Choosing the strain along [0001] under uniaxial stress at which CdTe (wurtzite) attains a required volume per atom

For CdTe (wurtzite), which strain along [0001] under uniaxial stress gives a volume per atom of 34.09 Å³, within 0.01 Å³? We answer this with calculations in VASP, using PBEsol. Calculations can be run only at the following settings: -1, -0.5, 0, +0.5 and +1 %.

Starting at −0.5 %, we obtain 34.16 Å³.

So far the result is too high. Given that stretching a crystal usually gives it more volume, the setting on the side indicated is −1 %, and it yields 34.09 Å³. This is within the tolerance of the target, and the search is complete.